We have 15 crystals of space group Pc and want one with a volume per atom of 14.75 Å³, within 0.40 Å³. The volume per atom is calculated for one candidate at a time, with MACE-MPA-0 using MACE 0.3.16.

The mean atomic mass is already known for every candidate and is listed in the table below.

| candidate | mean atomic mass (u) |
|---|---|
| TaNbAsP | 95 |
| TaAsP4O10 | 34 |
| ZrVSe4 | 76 |
| HfVSe4 | 91 |
| ZrVO4 | 34 |
| ZrVS4 | 45 |
| Na2MgSiO4 | 20 |
| YIn3O6 | 53 |
| Ti3PdSi4 | 45 |
| TiNbO4 | 34 |
| Li2ZnSnS4 | 41 |
| Zn2SiGeP4 | 44 |
| TaNbP2 | 84 |
| BeAg2SiO4 | 40 |
| NaLiAl2O4 | 18 |

Earlier results for crystals of space group Pc show that those with a higher mean atomic mass mostly have a larger volume per atom, and this guides the choice of candidates. The search starts with ZrVS4, which gives 18.18 Å³. Too high. Na2MgSiO4, with a lower mean atomic mass of 20 u, comes next. It yields 13.19 Å³. As the value falls short of the target, a crystal with a higher mean atomic mass is chosen next. This is TaAsP4O10, at 34 u, and the result is 15.13 Å³. This matches the target within the tolerance, so this crystal is the one we were looking for.